# A target maximum atomic spin moment among crystals of space group P6_3/mmc

Using VASP at the PBE+U level, we looked for a crystal among 14 crystals of space group P6_3/mmc whose maximum atomic spin moment is 2.7 μB, within 0.2 μB, one calculation at a time.

From earlier calculations, the candidates have the following volumes per atom:

```
candidate   volume per atom (Å³)
Ba3LuV2O9                  14.12
GaInCo2O5                  12.21
Gd3Pd7BC                   16.79
Rb3Mn2F9                   17.65
Ba3NiP2O9                  12.27
SrEu2Ti3O9                 12.67
Mg2CrGaO5                  11.30
RbV3Ge2O9                  14.51
Eu9PdW4                    31.88
Gd2OsSi3                   19.68
Rb3Fe2NiF9                 15.39
EuMg2Cu9                   15.27
Gd2Zn3Ir                   19.01
GdCu8Au2Ru                 14.74
```

Earlier results for crystals of space group P6_3/mmc suggest that the maximum atomic spin moment is mostly larger where the volume per atom is larger, and the search uses this as a guide.

For Rb3Mn2F9, the first candidate, the maximum atomic spin moment is 4.0 μB. The result is above the target, so we moved to GdCu8Au2Ru, whose volume per atom is smaller at 14.74 Å³. It gives 6.9 μB. With GdCu8Au2Ru the result drifted away from the target, against expectation from the volume per atom. So the volume per atom is not all that counts, and we went on. A smaller volume per atom is needed, and GaInCo2O5 (12.21 Å³) is calculated next, returning 2.7 μB. This crystal matches the target of 2.7 μB, and the search stops.